Target: a density of 4.327 g/cm³ for ScGaSiGeO7 (P1), within 0.007 g/cm³, set by biaxial strain in the (001) plane. Runs use MACE-MPA-0 in MACE 0.3.16. The accessible settings are limited to -3, -2, -1 and 0 %.

The search begins at -3 %, giving 4.369 g/cm³. The current value is too high. It is known that stretching a crystal usually lowers its density, so the search moves to -1 % and obtains 4.273 g/cm³. A straight line through the last two runs reaches the target at about -2.1 %. The nearest available setting, -2 %, gives 4.322 g/cm³. This meets the target within the tolerance, and no further runs are needed.